The question considered here is which of 9 crystals of space group Cm that contain sulfur has a formation energy of -0.56 eV/atom, within 0.03 eV/atom. The formation energy is calculated for one candidate at a time with optPBE-vdW in VASP 6.6.1.

Earlier calculations provide the mean nearest-neighbour distance for every candidate. These values are given in the following table.

```
candidate   mean nearest-neighbour distance (Å)
Zr5Se3S                                   2.737
Si2Te3S                                   2.368
Si2TeS3                                   2.224
Ti5Se3S                                   2.557
Nb5Se3S                                   2.614
Hf5Se3S                                   2.720
Ga3InTe2S4                                2.409
W4Te5S3                                   2.564
GaIn3Te2S4                                2.486
```

Within crystals of space group Cm that contain sulfur, earlier calculations show that a lower formation energy mostly accompanies a larger mean nearest-neighbour distance. Candidates are chosen with this in mind.

The first candidate is Hf5Se3S, for which the formation energy comes out as -1.00 eV/atom. Since the value is too low, GaIn3Te2S4 is calculated next, its mean nearest-neighbour distance (2.486 Å) being smaller. The result is -0.57 eV/atom. This crystal therefore meets the requirement, and the search ends.